My aim was to find a crystal among 14 sulfur-doped crystals with a substitution energy of -0.55 eV, allowing a deviation of 0.10 eV. Each candidate was calculated separately with PET-OMAD-S in UPET 0.3.1. I started from earlier calculations of the change in volume per atom, which I collected for all candidates in this table:

```
candidate    crystal structure                                                             defect  change in volume (%)
NbC                  rock salt                                          S-doped, cell of 54 atoms                 1.753
TiSe                 NiAs type                                          S-doped, cell of 36 atoms                -0.660
InAs                 rock salt                                          S-doped, cell of 32 atoms                -0.470
WMoN2                 P6_3/mmc                                          S-doped, cell of 32 atoms                 2.888
Al2Ga2BiAs3                 Pm                                          S-doped, cell of 32 atoms                -0.154
Ge3N4                    Fd-3m                                          S-doped, cell of 28 atoms                 4.438
Al3GaAs2N2                 R3m                                          S-doped, cell of 32 atoms                 4.713
Cd2TeSe                    R3m                                          S-doped, cell of 28 atoms                -0.904
TaNbMo4P6                   Cm                                          S-doped, cell of 24 atoms                -0.002
Ga2In5As5P2                R3m                                          S-doped, cell of 42 atoms                 0.262
HfC                  rock salt                                          S-doped, cell of 54 atoms                 1.435
ZnSnAs2                  I-42d                                          S-doped, cell of 32 atoms                -0.312
AlInSbP                    R3m                                          S-doped, cell of 28 atoms                -2.212
Ga3Sb2As                  P3m1  S-doped, +3% biaxial strain in the (0001) plane, cell of 24 atoms                -1.312
```

Since earlier results for sulfur-doped crystals show that a larger change in volume per atom mostly means a higher substitution energy, I used the change in volume per atom to decide where to look next.

The first candidate I calculated was S-doped InAs, and its substitution energy came out as -1.09 eV.

This was too low, so I chose a crystal with a larger change in volume per atom next: S-doped Ga2In5As5P2, whose change in volume per atom is 0.262 %. It gave -0.49 eV.

I took this crystal as the answer, having made two runs.